My aim was to find a crystal among 10 crystals of space group Amm2 with a band gap of 0.8 eV, allowing a deviation of 0.1 eV. Each candidate was calculated separately with r2SCAN in Quantum ESPRESSO. For the geometry of each crystal I used structures relaxed earlier with PBE.

Since the mean atomic mass was already available for all candidates, I collected it in this table.

\begin{tabular}{lr}
\hline
candidate & mean atomic mass (u) \\
\hline
NaLaTi2O6 & 35 \\
KYTi2O6 & 32 \\
Ni4Pt2Si3 & 79 \\
Nb3CN2 & 53 \\
Li2TaNbO6 & 38 \\
Zr3TiS8 & 48 \\
SrTiO3 & 37 \\
Ti2Co3Mo3 & 70 \\
Ba2ZrTiO6 & 51 \\
VSi & 40 \\
\hline
\end{tabular}

Among crystals of space group Amm2, a higher mean atomic mass mostly goes with a smaller band gap, according to earlier results. This helped me decide which candidate to try. I began the search with KYTi2O6 and obtained 2.8 eV. Since the result was above the target, I moved to a higher mean atomic mass and tried Nb3CN2 (53 u), which gave 0.0 eV. A straight line through the last two results puts the target at a mean atomic mass of about 47 u. Of the candidates left, Zr3TiS8 (48 u) comes nearest, and it gave 0.8 eV. This crystal matches the target of 0.8 eV within the tolerance, which ended my search.